Task: among 12 crystals that contain aluminium, locate one whose bulk modulus lies within 7 GPa of 31 GPa. Each candidate gets its own PBE calculation in Quantum ESPRESSO.

The formation energies of the candidates come from earlier calculations and are listed below.

```
candidate,structure,formation energy (eV/atom)
Al2GaSb2As,Imm2,-0.24
Al2RhIr,P4/mmm,-1.00
AlInCdO4,R3m,-1.85
HfAl2CdO6,P-3m1,-2.57
AlGa2As2P,I-4m2,-0.41
AlH3,R-3c,-0.01
Al2CuAg,P2/m,-0.05
ScAl3N4,Pm-3m,-1.23
Y2ScAlN4,R-3m,-1.49
AlGa3Sb4,P3m1,-0.15
ScAlN2,P4/mmm,-1.41
Sc2AlN3,P-3m1,-1.62
```

Within crystals that contain aluminium, earlier results show that a higher formation energy mostly means a lower bulk modulus. The search relies on this rule for these crystals only.

We begin the search at Al2RhIr, which yields 213 GPa. Too high. We pick Al2CuAg with a higher formation energy of -0.05 eV/atom and obtain 99 GPa. Above target, so a higher formation energy is next: AlH3 (-0.01 eV/atom) gives 28 GPa. That matches 31 GPa, and the search ends with this crystal after three runs.